Searching crystals of two elements for a chosen band gap

Which of 15 crystals of two elements has a band gap of 5.666 eV, within 0.400 eV? To find out, we calculate the band gap with G0W0@r2SCAN in VASP, one candidate at a time. The atomic positions and cell shapes come from an earlier relaxation with HSE06+D3.

The mean atomic mass of every candidate is already known:

```
candidate      mean atomic mass (u)
Se2C (Pa-3)                    56.7
CF4 (C2/c)                     17.6
InSe (R-3m)                    96.9
InS (R-3m)                     73.4
GeI3 (R-3)                    113.3
SiI3 (R-3)                    102.2
SnI3 (R-3)                    124.9
GeBr3 (R-3)                    78.1
Se2C (rutile)                  56.7
InSe (R3m)                     96.9
HgF (I4/mmm)                  109.8
HgI (I4/mmm)                  163.7
MgCl2 (R-3m)                   31.7
CO2 (rutile)                   14.7
Bi2Te3 (R3m)                  160.2
```

The choice is guided by a pattern seen earlier in crystals of two elements. Those whose mean atomic mass is higher mostly have a smaller band gap.

The first candidate is CO2, with a band gap of 10.798 eV.

That is too high, so the next pick has a higher mean atomic mass: GeBr3, at 78.1 u. It gives 5.422 eV.

That matches the target of 5.666 eV, so this crystal is the one the search was after.